Which of 9 crystals that contain germanium comes to a minimum direct gap of 1.6 eV, within 0.1 eV? Calculations with HSEsol in the unnamed plane-wave code, made one candidate at a time, answer this. The crystal structures were relaxed beforehand with a different method, PBEsol.

The search draws on the known mean atomic mass of each candidate, given in this table.

```
candidate         mean atomic mass (u)
ZrHfGe2O8 (C222)                 45.25
Ge4Te2SeS (P2/m)                 82.09
ZrHfGe2O6 (Pmm2)                 51.10
GeO2 (Pbcn)                      34.88
Zr3Ge3N8 (Imm2)                  43.12
Ge3Sn3N8 (Imm2)                  49.01
SiGe2SnO8 (Cmm2)                 35.00
Si5Ge7 (C2)                      54.07
MgTiGeO5 (Amm2)                  28.10
```

Among crystals that contain germanium, a higher mean atomic mass has mostly gone with a smaller minimum direct gap in earlier results. This guided the choice of candidates.

1. I began with Zr3Ge3N8, which gave 2.2 eV.
2. As the result was above the target, the next candidate needed a higher mean atomic mass. Ge3Sn3N8, with 49.01 u, gave 1.6 eV.

This crystal is the one that was sought, and the search ended after two runs.